Volume per atom of ReMo4 (C2/m) as a function of biaxial strain in the (001) plane

The aim here is to find the biaxial strain in the (001) plane at which ReMo4 (C2/m) has a volume per atom of 15.120 Å³, within 0.020 Å³. The volume per atom was calculated with PBEsol in VASP. Runs could be performed only at -1, -0.5, 0, +0.5 and +1 %.

At 0 %, the first calculation yields 15.193 Å³. Our value is too high. We know that stretching a crystal usually gives it more volume, so the next setting to try is -0.5 %, and it yields 15.116 Å³. With this, the target of 15.120 Å³ is met within the tolerance, and the search is finished after two runs. If one interpolates between the runs, 15.120 Å³ is reached exactly at roughly -0.474 %.